Target: a substitution energy of 0.537 eV, tolerance 0.090 eV, among 11 point defects in crystals that contain indium. The calculations use PET-OMat-S in UPET 0.3.1 and treat one candidate at a time.

Earlier calculations supply the changes in volume per atom listed here for all candidates.

<table>
<tr><th>candidate</th><th>crystal structure</th><th>defect</th><th>change in volume (%)</th></tr>
<tr><td>Ga3In3Sb2As4</td><td>P3m1</td><td>Se-doped, cell of 36 atoms</td><td>−0.361</td></tr>
<tr><td>Al2Ga3InN6</td><td>P-4m2</td><td>Cd-doped, cell of 48 atoms</td><td>0.259</td></tr>
<tr><td>Ga4In2As3P3</td><td>P3m1</td><td>Mg-doped, cell of 36 atoms</td><td>−0.928</td></tr>
<tr><td>AlIn2As2P</td><td>P3m1</td><td>Pb-doped, cell of 24 atoms</td><td>1.617</td></tr>
<tr><td>GaInSbAs</td><td>P3m1</td><td>Sn-doped, cell of 36 atoms</td><td>−0.026</td></tr>
<tr><td>AlGa2In2P5</td><td>I-4m2</td><td>As-doped, cell of 50 atoms</td><td>0.458</td></tr>
<tr><td>GaIn4As5</td><td>R3m</td><td>Te-doped, cell of 40 atoms</td><td>1.672</td></tr>
<tr><td>Al2In2SbP3</td><td>Pm</td><td>As-doped, cell of 32 atoms</td><td>0.758</td></tr>
<tr><td>Al2GaInN4</td><td>Pm</td><td>Mg-doped, cell of 32 atoms</td><td>1.574</td></tr>
<tr><td>Al5InN6</td><td>Cm</td><td>Ga-doped, cell of 24 atoms</td><td>0.784</td></tr>
<tr><td>InCuO2</td><td>R-3m</td><td>Ti-doped, cell of 28 atoms</td><td>−2.234</td></tr>
</table>

Earlier results on point defects in crystals that contain indium guide the selection. Where the change in volume per atom is larger, the substitution energy is mostly higher as well. The first candidate is Cd-doped Al2Ga3InN6, with a substitution energy of 1.528 eV. Since the value is too high, we choose Se-doped Ga3In3Sb2As4, whose change in volume per atom is smaller at −0.361 %. Its result is −0.465 eV. The linear estimate from the last two results is a change in volume per atom of about −0.049 %. The nearest remaining candidate is Sn-doped GaInSbAs, at −0.026 %, which gives 0.551 eV. This crystal meets the target of 0.537 eV. The search ends after three runs.